Matching a wanted band gap among crystals that contain cadmium

Among 8 crystals that contain cadmium, we search for one with a band gap of 0.4 eV, within 0.1 eV, calculating each candidate in turn with PBE in VASP.

From earlier calculations, the formation energy of each candidate is known. The values are as follows.

| candidate | formation energy (eV/atom) |
|---|---|
| Mn2ZnCdO4 (P4/mmm) | -1.1457 |
| Mg3CdTe2Se2 (Cmm2) | -0.9160 |
| Cd3Pt3SnSb (Pmm2) | -0.1774 |
| Cs2CdClF3 (Immm) | -2.2405 |
| Cd7SeS6 (R3m) | -0.6288 |
| Mg3CdO4 (P-4m2) | -2.2120 |
| TiCdSbN (P3m1) | -0.0516 |
| Zn5CdO6 (Cm) | -1.3481 |

For crystals that contain cadmium, earlier results link the two properties in opposite directions: where the formation energy is higher, the band gap is mostly smaller. That pattern steers the search.

1. The first candidate is Mg3CdO4, and its band gap comes out at 1.7 eV.
2. Since the value lies above the target, we choose Mn2ZnCdO4 for its higher formation energy, -1.1457 eV/atom. Its result is 0.0 eV.
3. A linear estimate places the target at a formation energy of about -1.3966 eV/atom. The candidate nearest to that is Zn5CdO6, at -1.3481 eV/atom, and it gives 0.4 eV.

This is the crystal the search is after, found after three runs.